The search covers 9 crystals with the half-Heusler structure and seeks a net spin moment per atom of 0.779 μB, within 0.030 μB, using r2SCAN in GPAW for one candidate after another. A separate method, PBEsol, supplies the relaxed crystal structures used here.

For each candidate, the density of states near the Fermi level is already known from earlier calculations:

```json
[
  {"candidate": "HfCoSi", "DOS within 0.2 eV of the Fermi level (states/eV per atom)": 0.875},
  {"candidate": "VNiSi", "DOS within 0.2 eV of the Fermi level (states/eV per atom)": 1.109},
  {"candidate": "CoMoSi", "DOS within 0.2 eV of the Fermi level (states/eV per atom)": 0.997},
  {"candidate": "MnIrSb", "DOS within 0.2 eV of the Fermi level (states/eV per atom)": 0.488},
  {"candidate": "NiMoSi", "DOS within 0.2 eV of the Fermi level (states/eV per atom)": 0.444},
  {"candidate": "CoRuSi", "DOS within 0.2 eV of the Fermi level (states/eV per atom)": 0.666},
  {"candidate": "CoNiSi", "DOS within 0.2 eV of the Fermi level (states/eV per atom)": 1.188},
  {"candidate": "MnCoSb", "DOS within 0.2 eV of the Fermi level (states/eV per atom)": 0.560},
  {"candidate": "MnNiSb", "DOS within 0.2 eV of the Fermi level (states/eV per atom)": 0.246}
]
```

Earlier results for crystals with the half-Heusler structure show that those with a higher density of states near the Fermi level mostly have a smaller net spin moment per atom. This guides the choice of candidates.

1. A calculation for MnNiSb, the first candidate, gives a net spin moment per atom of 1.337 μB.
2. The value is too high, so CoRuSi, with a higher density of states near the Fermi level of 0.666 states/eV per atom, comes next and gives 0.765 μB.

The crystal therefore fits the target, which ends the search.